### Finding the biaxial strain in the (0001) plane that sets the density of states near the Fermi level of Fe3Co3S8 (R-3m)

At which biaxial strain in the (0001) plane does the density of states near the Fermi level of Fe3Co3S8 (R-3m) reach 0.818 states/eV per atom, within 0.007 states/eV per atom? Calculations with LDA in SIESTA 5.4.2 answer this. The structures used here were relaxed with PBE before these calculations were made. Only the values -1.5, 0, +1.5 and +3 % can be sampled in the calculations.

A first run at 0 % yields 0.860 states/eV per atom. Too high so far. To find the direction, a second run is made at +1.5 %, giving 0.905 states/eV per atom. A linear estimate from the last two runs puts the target near −1.4 %. The closest setting is −1.5 %. It gives 0.814 states/eV per atom. The result is within the tolerance, so the search stops. In total we made three runs.